We need the biaxial strain in the (010) plane that brings the effective hole mass of SiGeP2O (P2_1) to 0.850 mₑ, within 0.005 mₑ. Runs are made with LAK in VASP 6.6.1. The input structures had already been relaxed using r2SCAN. The run grid is fixed at 0, +0.5, +1 and +1.5 %. Points between these settings cannot be run.

First run, at 0 %: 0.819 mₑ. Too low on the first run, which used an end setting. The remaining settings all lie on one side. Next: +1 %. Result: 0.881 mₑ. By a straight line through the last two results, the target lies at about +0.50 %. Closest setting: +0.5 %. It gives 0.850 mₑ. The target was 0.850 mₑ. This result is within the tolerance, so the search stops.